The density of SnPbSeS (R3m) depends on the biaxial strain in the (0001) plane. Runs with PBEsol in VASP 6.6.1 are used to find where it comes to 7.025 g/cm³, within 0.010 g/cm³. Runs can only be done at -2, -1, 0, +1 and +2 %. Nothing in between is available.

Starting at 0 %, the calculation returns 6.983 g/cm³. So far the result is too low. It is known that stretching a crystal usually lowers its density. This points to -1 % as the next setting, and it gives 7.048 g/cm³. The target lies between the results for -1 % and 0 %, two neighbouring settings, but neither result is within the tolerance. The closest is -1 %, with 7.048 g/cm³. A straight line between the two results reaches 7.025 g/cm³ at about -0.6 %.